To see at which biaxial strain in the (001) plane CoH2SeO5 (C2/c) attains a density of 3.615 g/cm³, within 0.007 g/cm³, we run a sequence of calculations with PET-OMat-S in UPET 0.3.1. It is worth stating the constraint explicitly: the only settings available for runs are -3, -2, -1 and 0 %.

We begin at -2 % and obtain 3.711 g/cm³. The value so far is too high. Since stretching a crystal usually lowers its density, the next setting should lie on the side this indicates, and so we take -1 %, which gives 3.661 g/cm³. Treating the last two runs as lying on a straight line, the target falls at about -0.1 %. At 0 %, the nearest available setting, we find 3.615 g/cm³. With this the target of 3.615 g/cm³ is reached within the tolerance, and the search ends after three runs.

For reference, all of these runs are collected here in the order they were carried out.

```
strain (%)  density (g/cm³)
-2                    3.711
-1                    3.661
0                     3.615
```